Here the task was to find, among 11 crystals of space group I-4m2, a crystal with a bulk modulus of 92.64 GPa (tolerance 5.00 GPa). We worked through them one by one with PET-OMat-S calculations in UPET.

The table below gave the mean nearest-neighbour distance for every candidate, taken from earlier calculations.

| candidate | mean nearest-neighbour distance (Å) |
|---|---|
| BaFeAgAs2 | 2.763 |
| HfNiRuSi2 | 2.445 |
| Al2InAs2N | 2.276 |
| Zn4CdSe3S2 | 2.444 |
| Si2BiSbO8 | 1.760 |
| AlGa2In2As5 | 2.537 |
| MgCd4O5 | 2.165 |
| Al3Sb2P | 2.562 |
| BeCd2Te2Se | 2.600 |
| SrLiGaP2 | 2.633 |
| ZrFePdSi2 | 2.463 |

The choice was guided by earlier results for crystals of space group I-4m2, where those with a larger mean nearest-neighbour distance mostly had a lower bulk modulus.

The first candidate was Al3Sb2P, and its bulk modulus came out as 56.65 GPa.

With the result below the target, we chose Zn4CdSe3S2, which had a smaller mean nearest-neighbour distance at 2.444 Å, and got 57.60 GPa.

That was too low, so the next crystal had a smaller mean nearest-neighbour distance. It was MgCd4O5, with 2.165 Å, and it gave 94.89 GPa.

So this was the crystal we had been looking for.